The task was to identify which of 12 crystals of four elements has a minimum direct gap of 0.521 eV within 0.100 eV. The minimum direct gap was computed successively for individual candidates with PBE in VASP.

The following table gives the volume per atom of the candidates, taken from earlier calculations.

```
candidate,structure,volume per atom (Å³)
Si2GePbO8,Pm,9.97
Mg2Cd2TeS3,P3m1,26.78
RbLaAl2As2,Pm,33.53
TaNbH2O6,R-3,9.12
Zr2HfTiSe8,Amm2,29.66
Ba3HfTi2O9,Amm2,13.70
AlGaIn2P4,P3m1,23.57
Hf2AgSbO6,R3,15.83
AlCuW2O8,P2,10.71
Sc3Al2InN6,P4mm,10.95
Ba2MgTeO6,Fm-3m,13.83
Mg2SiGeO6,Cm,9.96
```

The choice of candidates was guided by earlier results for crystals of four elements, in which a larger volume per atom mostly goes with a smaller minimum direct gap.

The calculation for Hf2AgSbO6, taken first, gives 2.983 eV. To lower the result, we selected a crystal with a larger volume per atom: RbLaAl2As2, at 33.53 Å³. Its calculation yields 0.267 eV. Linear estimation from the two most recent results points to a volume per atom of about 31.87 Å³. Among the remaining crystals, Zr2HfTiSe8, with 29.66 Å³, is closest and gave 0.573 eV. This crystal thus satisfies the target of 0.521 eV within the tolerance and is the one sought.